For SiGeO4 (Cmmm), the task is to tune the strain along [100] under uniaxial stress until the maximum zone-centre phonon frequency without LO shift is 836.59 cm⁻¹, within 2.00 cm⁻¹. Each setting is calculated with PBE in VASP 6.6.1. We can run the calculation at -2.4, -1.2, 0, +1.2 and +2.4 %, but not at settings between these values.

Our first calculation was done at +2.4 %. It gives 829.93 cm⁻¹. The first run already used the setting at the end of the range, and its value came out too low. Only settings on one side remain, so the next run used 0 %, which gave 845.64 cm⁻¹. From a linear estimate through the last two points, the target lies near +1.4 %. We ran the closest available setting, +1.2 %, and obtained 836.57 cm⁻¹. This is within the tolerance. The search ends at +1.2 %, with 836.57 cm⁻¹, after three runs in total.